A crystal with an elastic constant C11 of 80.16 GPa (tolerance 4.00 GPa) is sought among 11 crystals that contain lanthanum. Each candidate is calculated in turn, using PET-OMAD-S in UPET 0.3.1. Values of mean nearest-neighbour distance for the candidates are known from earlier calculations and are given in the following table.

<table>
<tr><th>candidate</th><th>structure</th><th>mean nearest-neighbour distance (Å)</th></tr>
<tr><td>CaLa</td><td>CsCl type</td><td>3.6476</td></tr>
<tr><td>La3InN</td><td>Pm-3m</td><td>2.7590</td></tr>
<tr><td>LaSb2As3</td><td>P-6m2</td><td>2.9221</td></tr>
<tr><td>LaCd4</td><td>I4/mmm</td><td>2.9181</td></tr>
<tr><td>LaCu</td><td>CsCl type</td><td>3.0981</td></tr>
<tr><td>LiLa2Rh2</td><td>P4/mbm</td><td>2.8898</td></tr>
<tr><td>La2AgPtGe2</td><td>P-6m2</td><td>2.7769</td></tr>
<tr><td>LaMg</td><td>CsCl type</td><td>3.3919</td></tr>
<tr><td>La3AlN</td><td>Pm-3m</td><td>2.7429</td></tr>
<tr><td>La2Be3P4</td><td>P-6m2</td><td>2.2866</td></tr>
<tr><td>LaIn3Si2</td><td>P6/mmm</td><td>2.9405</td></tr>
</table>

Previous results show that, for crystals that contain lanthanum, the mean nearest-neighbour distances and elastic constants C11 mostly move in opposite directions: a larger mean nearest-neighbour distance goes with a lower elastic constant C11. The choice was made accordingly. Starting with LaCu, an elastic constant C11 of 75.32 GPa is obtained. This is too low, so a crystal with a smaller mean nearest-neighbour distance is taken next: LaIn3Si2, with 2.9405 Å. It gives 62.05 GPa. Departure from the rule of thumb at LaIn3Si2: the result moved away from the target. More than the mean nearest-neighbour distance is involved. The search is continued. Since the result is too low, La2AgPtGe2 follows, its mean nearest-neighbour distance being smaller at 2.7769 Å. It gives 164.43 GPa. Linear estimate: mean nearest-neighbour distance about 2.9116 Å. The closest remaining candidate is LaCd4, at 2.9181 Å. Result: 48.70 GPa. A straight line through the last two results puts the target at a mean nearest-neighbour distance of about 2.8797 Å. Of those left, LiLa2Rh2 comes nearest (2.8898 Å) and gives 79.28 GPa. This matches the target within the tolerance, and the search ends with this crystal.